The aim is to find the biaxial strain in the (010) plane at which LaZn2 (Imma) has a volume per atom of 21.184 Å³, to within 0.040 Å³. I use PBEsol in Quantum ESPRESSO 7.5. I can run calculations only at the following settings: -1.5, -0.75, 0, +0.75 and +1.5 %.

My first run is at -1.5 %. It gives 20.645 Å³. The value so far is too low. Since stretching a crystal usually gives it more volume, I moved to -0.75 %, which gives 20.849 Å³.

A straight line through the last two runs reaches the target at about +0.48 %. The nearest available setting is +0.75 %, which gives 21.200 Å³. That is within the tolerance, so the search ends here.